# Longitudinal speed of sound across crystals of space group R-3m: search for a target value

This search looks through 9 crystals of space group R-3m for a longitudinal speed of sound of 3.202 km/s, within 0.300 km/s. I ran SevenNet-l3i5+D3(BJ) calculations in SevenNet 0.13.0 for one candidate after another. I start from the volume per atom of the candidates, which earlier calculations have already determined. The values are listed below.

<table>
<tr><th>candidate</th><th>volume per atom (Å³)</th></tr>
<tr><td>NaBiSe2</td><td>25.917</td></tr>
<tr><td>ZrSi5N8</td><td>9.156</td></tr>
<tr><td>Cs3RbO2</td><td>33.836</td></tr>
<tr><td>NaAsSe2</td><td>22.702</td></tr>
<tr><td>GeSn3Bi4O14</td><td>13.419</td></tr>
<tr><td>Sb2Te3</td><td>31.397</td></tr>
<tr><td>HfSi5N8</td><td>9.076</td></tr>
<tr><td>Sc3Zn2AlO8</td><td>11.350</td></tr>
<tr><td>NaSbSe2</td><td>24.899</td></tr>
</table>

To choose among the candidates, I rely on earlier results for crystals of space group R-3m, which show that those with a larger volume per atom mostly have a lower longitudinal speed of sound.

1. Starting candidate: GeSn3Bi4O14, result 5.621 km/s.
2. To bring the value down, I picked NaSbSe2, with a larger volume per atom (24.899 Å³), and got 3.668 km/s.
3. The two latest results, joined by a straight line, point to a volume per atom of roughly 27.638 Å³. I chose NaBiSe2, whose volume per atom of 25.917 Å³ is closest, and got 3.208 km/s.

That matches the target of 3.202 km/s within the tolerance, so this is the crystal I was after.